At which pressure does the lattice parameter a of MgSe (rock salt) reach 5.36 Å, within 0.01 Å? We answered this with calculations using PW91 in VASP 6.6.1. Calculations are available only at 0, 1.5, 3, 4.5 and 6 GPa, so the answer is limited to these settings.

A first calculation at 0 GPa yields 5.50 Å. The value so far is too high, and since pressure usually shortens the lattice parameters, the next run moved to 1.5 GPa, which gave 5.46 Å. That step went the right way but not far enough, so we moved further to 4.5 GPa, which gives 5.39 Å. A linear estimate from the last two runs points to about 5.8 GPa. We used 6 GPa, as near to this as possible, and found 5.36 Å. With 5.36 Å at 6 GPa, the target of 5.36 Å is met, and the search ends after four runs.